The task is set for Sc2GaN3 (Immm). At which pressure does its lattice parameter c come to 8.9973 Å, within 0.0100 Å? Calculations with PBEsol in CP2K are used to answer this. Runs are possible only at 0, 5, 10 and 20 GPa.

First, 0 GPa is tried. It gives 9.2349 Å.

The present value is too high. The side to search is set by a known relation: pressure usually shortens the lattice parameters. Accordingly 10 GPa is used. It yields 9.1040 Å.

From a linear estimate, the target is expected near 18.2 GPa. So 20 GPa is used, as the closest setting. The result is 8.9939 Å.

The result is close enough to 8.9973 Å, and the search is complete.